Which pressure gives ReSnTe2Se2 (Pm) a mean nearest-neighbour distance of 2.615 Å, to within 0.001 Å? We find out by calculating with rev-vdW-DF2 in CP2K 2026.2. The runs are limited to 0, 1.5, 3 and 4.5 GPa, and nothing in between.

Running first at 0 GPa, we get 2.639 Å. Right now we are too high. Here the physics helps: pressure usually brings the atoms closer together. That points us to 1.5 GPa, which gives 2.631 Å. If we draw a straight line through the last two points, it reaches the target near 4.5 GPa. We run the closest available setting, 4.5 GPa, and get 2.615 Å. That is within the tolerance, so we stop here after three runs.